To find a crystal with a density of 7.9 g/cm³, within 0.1 g/cm³, among 11 crystals that contain zinc, we calculate the density of the candidates one by one, with PET-OMAD-S in UPET. The following table shows the mean atomic mass, which is known for every candidate.

| candidate | mean atomic mass (u) |
|---|---|
| MgZn2O3 (Cm) | 33.84 |
| Zn2Pb2Te3S (Pm) | 120.00 |
| ScZnInO4 (R3m) | 41.31 |
| ZnBeS2 (R3m) | 34.63 |
| Cu2ZnSnS4 (I-4) | 54.93 |
| ScZnAlO4 (R3m) | 28.76 |
| ZnPt2Sn (F-43m) | 143.56 |
| ZnPb2Te2S (P-3m1) | 127.84 |
| ZnGeO3 (R3c) | 37.20 |
| Zn2CdO3 (Imm2) | 48.53 |
| Zn2HgSe3 (Immm) | 94.71 |

We are guided by earlier results for crystals that contain zinc, in which those with a higher mean atomic mass mostly show a higher density.

1. For Zn2Pb2Te3S, the first candidate, the density is 6.9 g/cm³.
2. Too low. The next candidate, ZnPb2Te2S, has a higher mean atomic mass of 127.84 u and gives 7.9 g/cm³.

So this is the crystal in question, and no further candidates need to be checked.